The aim is to find the biaxial strain in the (111) plane at which the strain normal to the plane of PbS (rock salt) reaches -2.22 %, within 0.20 %. Calculations with PBEsol in VASP 6.6.1 are used to answer this. Calculations are available only at -2, -1, +1 and +2 %, so the question can be answered only for these settings.

A first calculation is made at -2 % and gives 2.18 %. Given that a crystal that is stretched in a plane usually gets thinner across it, and that the present value is too high, the setting -1 % follows. Its result is 1.08 %. A linear estimate based on the last two results gives about +2.0 %. At +2 %, the nearest available setting, the value is -2.31 %. With this value inside the tolerance, no further runs are needed.